## Search for the share of Ge replaced by Si that gives Pt2Ge (P-62m) a target lattice parameter c

The question is at which share of Ge replaced by Si the lattice parameter c of Pt2Ge (P-62m) reaches 3.54 Å, within 0.01 Å. Calculations with PBE in VASP 6.6.1 answer it. No runs can be made at settings other than 0, 33.3, 66.7 and 100 %.

A first run at 66.7 % gives 3.61 Å. The value is too high. A single run cannot show the direction. So a second run is made at 100 %, giving 3.62 Å. Turning around, the next run is at 33.3 %. The result is 3.58 Å. The target is still ahead in the same direction. The run at 0 % gives 3.54 Å. This lies within the tolerance. The search ends after four runs.